Using VASP 6.6.1 with PBE, we calculate the effective electron mass of 11 crystals of 5 elements, one at a time, looking for a value of 0.59 mₑ within 0.02 mₑ.

Earlier calculations have already provided the band gap for all the candidates, which are listed here.

<table>
<tr><th>candidate</th><th>structure</th><th>band gap (eV)</th></tr>
<tr><td>KBe2BO3F2</td><td>R32</td><td>6.04</td></tr>
<tr><td>CuAg2TeS3Br</td><td>Cm</td><td>0.89</td></tr>
<tr><td>AlGaIn3As2P3</td><td>Cm</td><td>0.51</td></tr>
<tr><td>SrCaSnPbO6</td><td>Cm</td><td>0.95</td></tr>
<tr><td>BaSrCa2Ti4O12</td><td>I4/mmm</td><td>1.81</td></tr>
<tr><td>Zn3Be2Te3SeS</td><td>Pm</td><td>0.63</td></tr>
<tr><td>ZrSiGe3SnN8</td><td>Pm</td><td>1.39</td></tr>
<tr><td>ScAlGa2In4N8</td><td>C2</td><td>1.09</td></tr>
<tr><td>KMgCO3F</td><td>P-6m2</td><td>3.55</td></tr>
<tr><td>NaLiNbSbS6</td><td>R3</td><td>0.59</td></tr>
<tr><td>Mg3Cd3TeSe2S3</td><td>P31m</td><td>1.37</td></tr>
</table>

To guide the choice, we rely on earlier results for crystals of 5 elements: where the band gap is larger, the effective electron mass is mostly larger as well.

1. First, AlGaIn3As2P3 is calculated, giving an effective electron mass of 0.05 mₑ.
2. To bring the value up, we pick a crystal with a larger band gap: KBe2BO3F2, at 6.04 eV. This gives 0.59 mₑ.

The result for KBe2BO3F2, 0.59 mₑ, is close enough to 0.59 mₑ, and the search ends after two runs.